Among 11 crystals that contain gallium, which one reaches a minimum direct gap of 0.833 eV, to within 0.100 eV? Candidates are calculated one by one with r2SCAN in GPAW 26.7.0. Before these calculations, all structures were relaxed with PBEsol.

Here is the mean atomic mass of each candidate, known beforehand.

```
candidate     structure  mean atomic mass (u)
Lu2AlGaO6            R3                 54.26
CsRbGa6              Cm                 79.59
Ga3In3Sb2As4         Cm                 91.40
ScGa2InN4          P3m1                 44.41
AlGa2Sb3           P3m1                 88.62
ScGa2N3            P3m1                 37.74
Ga2PN                Cm                 46.11
ScAlGaInO6           Cm                 35.25
AlGa5As3P3         Pmm2                 57.77
AlGa3SbAs2P          Pm                 67.34
Ga2InN3           P-3m1                 49.38
```

For crystals that contain gallium, those whose mean atomic mass is higher have mostly had a minimum direct gap that is smaller, according to earlier results. That guides which candidate comes next. ScGa2N3 is calculated first and gives 2.645 eV. Since the value is too high, a higher mean atomic mass is needed. AlGa3SbAs2P has 67.34 u and gives 0.894 eV. That matches the target of 0.833 eV, and the search stops after two runs.